We ask at which biaxial strain in the (0001) plane the mean nearest-neighbour distance of ZnO (wurtzite) reaches 2.0157 Å, within 0.0010 Å, and answer with SevenNet-0 calculations in SevenNet. The answer has to come from a fixed set of settings, because runs are possible only at -0.75, 0, +0.75 and +1.5 %.

The first run, at +0.75 %, gives 2.0094 Å.

So far the result is too low. We know that stretching a crystal usually moves its atoms apart. This points us to +1.5 %, and the run there gives 2.0163 Å. We are now within the tolerance, so no further run is needed. The search takes two runs in total.